A search for a target band gap of Mg2SiGeN4 (Pc) by adjusting the biaxial strain in the (010) plane

For Mg2SiGeN4 (Pc), the biaxial strain in the (010) plane is varied until the band gap reaches 3.41 eV within 0.01 eV, with each run calculated by PBEsol in Quantum ESPRESSO. At settings other than -0.75, 0, +0.75 and +1.5 %, no runs could be done.

The first run, at +1.5 %, gives 3.28 eV. With the first run at the limit of the range and its value too low, only the settings on the far side were left to try. 0 % came next and gave 3.41 eV. The difference from the target is within the tolerance, and the search was complete after two runs.